Out of 9 crystals of space group I-42m, the goal is one with a volume per atom of 11.92 Å³, within 0.80 Å³. Candidates are calculated one after another with MACE-MPA-0 in MACE 0.3.16. The mean atomic mass is already known for every candidate, as listed below.

| candidate | mean atomic mass (u) |
|---|---|
| BaCaTi2O6 | 36.9 |
| GaCu2BS4 | 42.0 |
| BaSn2PbO6 | 67.8 |
| Li2MnSiO4 | 20.1 |
| NaScMn2O6 | 27.4 |
| YTlSn2O6 | 62.7 |
| ZrHf2SiO8 | 50.4 |
| Zn2AlAgTe4 | 97.0 |
| MnAl2Te4 | 88.5 |

A rule of thumb from earlier work on crystals of space group I-42m: where the mean atomic mass is higher, the volume per atom is mostly larger. This guides the choice here.

The first candidate is MnAl2Te4, and its volume per atom comes out at 32.34 Å³.

Too high. A lower mean atomic mass should help, so NaScMn2O6 is next, with a mean atomic mass of 27.4 u, and it gives 10.39 Å³.

A linear estimate from the last two results suggests a mean atomic mass of about 31.7 u. Among those left, BaCaTi2O6 is closest with 36.9 u. Its result is 12.39 Å³.

So this crystal is the one, found after three runs.